The aim is to find, among 12 crystals that contain gallium, one with a band gap of 0.995 eV to within 0.100 eV. Each candidate is calculated in turn with PBE+D3(BJ) in GPAW 26.7.0. The crystal structures had been relaxed with PBEsol before these calculations.

For every candidate, the mean atomic mass is known beforehand and given below.

| candidate | structure | mean atomic mass (u) |
|---|---|---|
| Ga4As2PN | I-4 | 59 |
| Al3Ga2InN6 | P1 | 35 |
| Al3Ga3AsP5 | Cm | 43 |
| Ga2AsP | Cm | 61 |
| Ga2InSb2As | I-4m2 | 95 |
| AlGaSe3 | Cm | 67 |
| GaAlN2 | R-3m | 31 |
| MgAlGa3CdO8 | R3m | 36 |
| Ga3InAs2P2 | Pmm2 | 67 |
| GaInSb2 | P-4m2 | 107 |
| Al2GaAs3 | Cc | 58 |
| Ga2O3 | C2/m | 37 |

In earlier results for crystals that contain gallium, the mean atomic mass and the band gap mostly moved in opposite directions, with a higher mean atomic mass matching a smaller band gap. This informs which candidate comes next. The first result, for Ga2O3, is 2.187 eV. Too high. The next choice is AlGaSe3, whose mean atomic mass of 67 u is higher, and its result is 0.765 eV. From the last two results, a linear estimate points to a mean atomic mass of roughly 62 u. Among those left, Ga2AsP is closest with 61 u. It returns 1.065 eV. This is within the tolerance, so this crystal is the one sought.